Target: a mean nearest-neighbour distance of 2.081 Å for LaNbAlPbO6 (F-43m), within 0.004 Å. The setting varied is pressure, and the mean nearest-neighbour distance is calculated with PBE using VASP 6.6.1. Runs are available only at 0, 5, 10 and 20 GPa.

At 0 GPa, the starting point, the result is 2.104 Å. Current result: too high. It is known that pressure usually brings the atoms closer together. That points to 5 GPa, which gives 2.083 Å. This lies within tolerance of the target of 2.081 Å, and the search ends after two runs.